The aim is to find which of 12 crystals that contain tin has a Young's modulus of 188 GPa within 6 GPa. Calculations with MACE-MPA-0+D3(BJ) in MACE treat the candidates one after the other. We list the mean nearest-neighbour distance of all candidates, taken from earlier calculations, in the table below.

| candidate | mean nearest-neighbour distance (Å) |
|---|---|
| Sn2Se3S (P3m1) | 2.6747 |
| Hg2GeSnAs3P (P1) | 2.4575 |
| ZnSnO3 (R3m) | 2.0497 |
| Mg6SiSn2 (Immm) | 2.7666 |
| Ca2TiSnO6 (Fm-3m) | 2.1134 |
| SiGe3Sn2N8 (C2) | 1.8450 |
| Ce2SnO6 (P-3m1) | 2.2597 |
| Mg2SnTe3 (Immm) | 2.9534 |
| Si4SnC5 (I-4m2) | 1.9202 |
| GeSn4Se10 (P-3m1) | 2.6940 |
| HfSn3S8 (C2/m) | 2.5623 |
| Ga8GeSnO16 (P-1) | 1.8809 |

The choice of candidates follows a trend seen in earlier results for crystals that contain tin. In these, a larger mean nearest-neighbour distance usually comes with a lower Young's modulus.

Our first calculation, for Ca2TiSnO6, gives 162 GPa. Since the result is too low, the next candidate has a smaller mean nearest-neighbour distance. ZnSnO3 (2.0497 Å) gives 104 GPa. Against expectation, the result for ZnSnO3 is further from the target, so the mean nearest-neighbour distance gives only partial guidance. We keep searching. A smaller mean nearest-neighbour distance should raise the result, so we calculate SiGe3Sn2N8, with 1.8450 Å, and find 189 GPa. The value matches the target of 188 GPa within the tolerance, so this crystal ends the search after three runs.